The question here is at which biaxial strain in the (110) plane the minimum direct gap of KLaZrSnO6 (I-4) reaches 3.943 eV, within 0.020 eV. We answer it with PBEsol calculations in VASP. Only a fixed set of settings is available for runs, namely -2, -1, 0, +1 and +2 %.

Our first run is at 0 %, with a result of 3.831 eV. The value is too low, but one run does not show the direction. We try +1 % next and get 3.702 eV.

A straight line through the last two runs reaches the target at about -0.9 %. The nearest available setting is -1 %, which gives 3.938 eV. This falls inside the tolerance, so the search is finished.